Which biaxial strain in the (001) plane gives SnO2 (C2) a minimum direct gap of 2.501 eV? We accept results within 0.006 eV. The calculations use GPAW 26.7.0 with PBEsol. The choice is limited to -2, -1, 0, +1 and +2 %. A run at a setting in between is not possible.

The first setting is 0 %. It gives 2.488 eV.

We are below the target. To find the direction, we also run at +1 %. This gives 2.446 eV.

This moved away from the target. The next run is at -2 %, on the other side. The result is 2.541 eV.

A linear estimate puts the target at about -0.7 %. We choose the nearest setting, -1 %. The run gives 2.519 eV.

No setting meets the target. The target of 2.501 eV lies between the results for -1 % and 0 %, which are neighbours. Neither result is within the tolerance. The closest is 0 %, with 2.488 eV. A straight line between the two results reaches 2.501 eV at about -0.4 %.

The following table collects the runs described above. The first run made is at the top.

| strain (%) | minimum direct gap (eV) |
|---|---|
| 0 | 2.488 |
| 1 | 2.446 |
| -2 | 2.541 |
| -1 | 2.519 |